The task is to find a crystal among 10 crystals of space group C2/c whose band gap is 3.28 eV. A deviation of 0.20 eV is allowed. We calculate one candidate after another with PBEsol in SIESTA. Before these calculations, all structures were relaxed with PBE. The mean atomic mass is already known for each candidate. The table lists it.

```
candidate  mean atomic mass (u)
TiSi2O6                    22.2
Nb2O5                      38.0
Pb3TeSe2                  151.2
Li2ZrO3                    25.5
In2PtBi2                  168.5
YTaO4                      55.6
Sc2AlN3                    26.5
Co4B3                      38.3
Li2TiO3                    18.3
SrLaI4                    122.4
```

The choice is guided by earlier results for crystals of space group C2/c. In those, the mean atomic mass and the band gap mostly move in opposite directions. A higher mean atomic mass therefore points to a smaller band gap. We begin with Sc2AlN3, which gives 0.46 eV. Too low. We move to a lower mean atomic mass and choose TiSi2O6 (22.2 u). The result is 3.33 eV. The tolerance is met. We have found the crystal we were looking for.